# Matching a set ionisation energy within single layers

Which of 15 single layers has an ionisation energy of 8.60 eV, within 0.20 eV? The ionisation energy is calculated for one candidate at a time with r2SCAN in VASP.

The table lists the band gap of every candidate, taken from earlier calculations.

| candidate | band gap (eV) |
|---|---|
| ZrSe2 | 0.904 |
| InBr3 | 3.564 |
| PbAsSe | 0.973 |
| Zr2HfS6 | 1.600 |
| Mg3SiPb2Cl18 | 2.018 |
| TiO2 | 3.139 |
| ZrCl2 | 0.762 |
| Hf3Te2Se3S | 0.396 |
| CdBi2Te4 | 1.082 |
| Mg2Br3Cl | 4.295 |
| SnTe | 1.014 |
| PbClF | 3.950 |
| Ge2Bi2Te5 | 1.036 |
| AuI | 2.271 |
| Tl2Se | 1.471 |

Among single layers, a larger band gap mostly goes with a higher ionisation energy, according to earlier results. The search uses this. Starting with PbAsSe gives an ionisation energy of 5.98 eV. The value is below the target, so TiO2 comes next. Its band gap, 3.139 eV, is larger, and its result is 8.69 eV. The target of 8.60 eV is met by TiO2, at 8.69 eV, after two runs.